Among 13 crystals that contain osmium, which has a density of 13.30 g/cm³, within 0.30 g/cm³? To find out, we calculated the density of one candidate at a time with PET-OMAD-S in UPET 0.3.1.

Before the search, the mean atomic mass of each candidate was already available. It is listed below.

| candidate | structure | mean atomic mass (u) |
|---|---|---|
| Al4RuOs3 | Im-3m | 97 |
| OsPbAsP | P3m1 | 126 |
| OsO3 | ReO3 type | 60 |
| RbOs2O6 | Fd-3m | 62 |
| Al2CoOs | P4/mmm | 76 |
| OsRe7 | P-6m2 | 187 |
| Al8Ru3Os | Immm | 59 |
| LuOs2Si2 | I4/mmm | 122 |
| Al4RuOs | Cmmm | 67 |
| Ru3OsSi4 | Im-3m | 76 |
| Zn4GaAuOs2 | R-3m | 114 |
| ZrOs | CsCl type | 141 |
| OsSi | CsCl type | 109 |

In earlier results for crystals that contain osmium, the mean atomic mass and the density mostly rise together, so that a higher mean atomic mass goes with a higher density. We use this to pick candidates. The search begins with OsO3. Its density is 7.64 g/cm³. The result falls short of the target, which points to a crystal with a higher mean atomic mass. For Zn4GaAuOs2, with 114 u, the value is 13.48 g/cm³. That matches the target of 13.30 g/cm³, so this is the crystal sought, found after two runs.